At which biaxial strain in its plane does the band gap of WTe2 (single layer) reach 1.267 eV, within 0.020 eV? Calculations with HSE06@PBE in GPAW 26.7.0 answer this. The structures used here come from an earlier relaxation with PBEsol. The data set covers 0, +1, +2 and +3 % and no other settings.

The first run, at +2 %, gives 1.382 eV. Too high. A single run gives no direction, so we try +3 %. The result is 1.267 eV. That is within the tolerance. In total the search took two runs.